**Biaxial strain in the (001) plane required for a chosen strain normal to the plane in Al2CuAgSe4 (I-4)**

Using VASP 6.6.1 at the PBEsol level, we searched for the biaxial strain in the (001) plane giving Al2CuAgSe4 (I-4) a strain normal to the plane of 2.57 %, within 0.30 %. We can carry out calculations at -2, -1, +1 and +2 %, and at no other settings.

The first run, at −1 %, gives 1.34 %. A crystal that is stretched in a plane usually gets thinner across it, as is well established. With the value too low, the search moves to −2 % and obtains 2.67 %. Close enough to 2.57 %, so the search is complete. For exactly 2.57 %, interpolation between the runs suggests about −1.92 %.